I look for an ionisation energy of 5.004 eV, within 0.030 eV, among 15 films with (11-20) faces that contain arsenic. The calculations are done with PBEsol in Quantum ESPRESSO, one crystal at a time. The table below lists the band gap of every candidate, taken from earlier calculations.

| candidate | crystal structure | film | band gap (eV) |
|---|---|---|---|
| GaIn4As5(11-20) | R3m | 4.2 Å | 1.50 |
| In2AsN(11-20) | R3m | 3.9 Å | 1.32 |
| Ga3As2N(11-20) | P3m1 | 3.7 Å | 2.08 |
| Ga3In2As5(11-20) | R3m | 6.2 Å | 0.28 |
| GaIn4As2P3(11-20) | R3m | 4.2 Å | 1.66 |
| In5As3P2(11-20) | R3m | 8.5 Å | 0.99 |
| Ga2In3Sb2As3(11-20) | R3m | 8.6 Å | 0.81 |
| Ga4SbAsN2(11-20) | – | 7 Å, Sb at the surface | 0.55 |
| GaAs(11-20) | wurtzite | 6.0 Å | 0.81 |
| Al3GaBiAs3(11-20) | R3m | 10.3 Å | 0.28 |
| GaInAsP(11-20) | R3m | 8.1 Å | 1.16 |
| In2SbAs(11-20) | R3m | 4.4 Å | 1.25 |
| GaAlAs2(11-20) | R3m | 6.0 Å | 0.17 |
| Al5As2P3(11-20) | R3m | 3.9 Å | 2.03 |
| GaIn3AsN3(11-20) | P3m1 | 3.6 Å | 1.37 |

Within films with (11-20) faces that contain arsenic, earlier results point to a trend: the band gap and the ionisation energy mostly increase together. I choose the next candidate with this in mind.

To begin, I calculate Ga3As2N(11-20) and obtain an ionisation energy of 5.547 eV. Too high, then. I move to In5As3P2(11-20), whose band gap is smaller at 0.99 eV, and get 5.031 eV. That meets the target 5.004 eV within the tolerance, so the search ends with this crystal.